For GaIn2As3 (I-4m2), the goal is a mean nearest-neighbour distance of 2.579 Å, with a tolerance of 0.002 Å. The setting to vary is the biaxial strain in the (001) plane, and each run is a PBE+D4 calculation in CP2K. The available runs cover -1.2, 0, +1.2 and +2.4 % and nothing in between.

The search opens at 0 %, where the result is 2.569 Å. So far the result is too low, and stretching a crystal usually moves its atoms apart. That points the search toward +2.4 %, where the value becomes 2.590 Å.

A linear estimate from the last two results points to about +1.1 %. We run the nearest available setting, +1.2 %, and get 2.579 Å. This lies close enough to the target to end the search.

Here are all the runs from this search, in the order they were carried out.

```json
[
  {"strain (%)": 0, "mean nearest-neighbour distance (Å)": 2.569},
  {"strain (%)": 2.4, "mean nearest-neighbour distance (Å)": 2.590},
  {"strain (%)": 1.2, "mean nearest-neighbour distance (Å)": 2.579}
]
```